We want the lattice parameter c of SiSnC2 (R3m) to equal 15.507 Å, within 0.040 Å. The setting we vary is the share of Sn replaced by Ge. Each run is a PBEsol calculation in GPAW. Keep in mind that only a few settings are available. They are 0, 25, 50, 75 and 100 %.

Our starting point is 75 %. There the calculation gives 15.718 Å.

The result is above the target. We do not yet know the direction to move. We try 50 % and get 15.935 Å.

Let us use a straight line through the last two results. It suggests about 99 %. The closest setting we can run is 100 %. The result there is 15.507 Å.

That is what we wanted. The target of 15.507 Å is reached within the tolerance, and the search ends after three runs.